To find a crystal among 12 crystals that contain copper with a transverse speed of sound of 1.862 km/s, within 0.030 km/s, the candidates were calculated one by one with EAM, using LAMMPS.

Each candidate's mean atomic mass was available in advance and is shown in the table below.

| candidate | mean atomic mass (u) |
|---|---|
| Fe2CoCu (P2/m) | 58.54 |
| Cu3Ag (Cu3Au type) | 74.63 |
| Co2CuAg (Cm) | 72.32 |
| Fe8Ni3Cu (P-3m1) | 57.20 |
| AlCo2Cu (P3m1) | 52.10 |
| CuAg (WC type) | 85.71 |
| AlCu2Ag2 (R3m) | 73.96 |
| Ti2NiCu (P4/nmm) | 54.49 |
| CuPt2W (P4/mmm) | 159.39 |
| CoCu (Cmmm) | 61.24 |
| Cu2AgAu (P4/mmm) | 107.98 |
| Fe2NiCu2 (Immm) | 59.50 |

For crystals that contain copper, a higher mean atomic mass had mostly coincided with a lower transverse speed of sound in earlier results, so candidates were selected with this in mind.

1. For the first candidate, Fe2CoCu, the calculation gave a transverse speed of sound of 2.132 km/s.
2. To bring the value down, the search moved to a higher mean atomic mass: CuAg, with 85.71 u, gave 1.866 km/s.

This was the crystal that had been sought, and the search ended there.